Among 8 crystals that contain scandium, which one has a formation energy of -0.48 eV/atom to within 0.07 eV/atom? We calculate the formation energy with PBEsol in GPAW 26.7.0, taking one candidate at a time. We begin from the volume per atom of the candidates, taken from earlier calculations and given in the table that follows.

\begin{tabular}{lr}
\hline
candidate & volume per atom (Å³) \\
\hline
ScHf2Nb (Pmm2) & 20.8 \\
Y2Sc5N7 (C2/m) & 12.0 \\
Sc2Si2O7 (Fd-3m) & 9.1 \\
ScPb2SbS6 (Fm-3m) & 23.3 \\
ScZn2Ru (Heusler) & 14.8 \\
Sc2Ni2SnTe (R3m) & 18.4 \\
ScPtSb (half-Heusler) & 20.9 \\
ScAl5N6 (R3) & 11.0 \\
\hline
\end{tabular}

We know from earlier results that, within crystals that contain scandium, a larger volume per atom usually comes with a higher formation energy, and we let this guide the choice.

For Sc2Si2O7, the first candidate, the calculation yields -3.20 eV/atom. Since the value is too low, we choose ScPb2SbS6, which has a larger volume per atom of 23.3 Å³. The calculation yields -0.43 eV/atom. With this value inside the tolerance, the search is complete after two runs, and this crystal is the one sought.